Finding the strain along [0001] under uniaxial stress that gives Sc4AlIn2N7 (R3m) a target density

I want the strain along [0001] under uniaxial stress at which the density of Sc4AlIn2N7 (R3m) reaches 5.47 g/cm³, within 0.01 g/cm³. I calculate it with PBE in VASP. The available settings are -1.5, -0.75, 0, +0.75 and +1.5 %, and nothing in between.

The first run, at 0 %, gives 5.50 g/cm³.

I need to correct a value that is too high. Given that stretching a crystal usually lowers its density, the setting to try is +0.75 %. It yields 5.47 g/cm³. This result is within the tolerance, so no further runs are needed.